## Identification of a crystal with a specified volume per atom among crystals that contain selenium

For 9 crystals that contain selenium, the task is to find one whose volume per atom equals 13.71 Å³ within 0.40 Å³, by calculating the volume per atom of single candidates in MACE with MACE-MPA-0+D3(BJ).

The candidates and their previously known mean atomic masses are as follows.

```
candidate         mean atomic mass (u)
Sn2SeS3 (P3m1)                      69
Cs2GeSe3 (C2/m)                     96
Mg2Zn2SeS3 (Cm)                     44
CdSeO4 (Pmn2_1)                     43
Ga2Se3S2 (Cm)                       63
Al4Te2SeS (P3m1)                    59
SbSeBr (Pnma)                       94
Cs2CdSeSO6 (R3m)                    53
ZnBe3Te2SeS (Cm)                    57
```

For crystals that contain selenium, earlier results indicate that the volume per atom is mostly larger where the mean atomic mass is higher. The candidates are chosen on this basis.

Starting with Sn2SeS3, a value of 23.33 Å³ was obtained.

To bring the value down, the search moved to a lower mean atomic mass: CdSeO4, with 43 u, gave 13.68 Å³.

This is within the tolerance of the target, so this crystal is the one sought, and the search was ended after two runs.